# Dependence of the volume per atom of Ag2PSe (R-3m) on the pressure

For Ag2PSe (R-3m), the pressure is varied until the calculated volume per atom equals 17.2 Å³ within 0.1 Å³. All runs use PBEsol in VASP. Calculations are available only at the settings 0, 2.5, 5 and 7.5 GPa.

Starting at 0 GPa, the calculation produces 18.3 Å³.

The value so far is too high. Since pressure lowers the volume per atom, the next run used 5 GPa, which gave 17.5 Å³.

A straight line through the last two runs reaches the target at about 6.9 GPa. The nearest available setting is 7.5 GPa, which gives 17.2 Å³.

The result falls within the tolerance, which ends the search after three runs.